Calculations with PBE in VASP 6.6.1 are used to locate the biaxial strain in the (001) plane at which NaLaZr2O6 (I-42m) has a volume per atom of 13.50 Å³, within 0.06 Å³. Calculations are available only at -3, -1.5, 0, +1.5 and +3 %.

The search starts at −3 %, where the result is 13.26 Å³.

So far the value is too low. It is known that stretching a crystal usually gives it more volume. The next run accordingly used 0 % and obtained 13.79 Å³.

A straight line through the last two runs reaches the target at about −1.6 %. The nearest available setting is −1.5 %, which gives 13.52 Å³.

The value falls within the tolerance, which ends the search after three runs.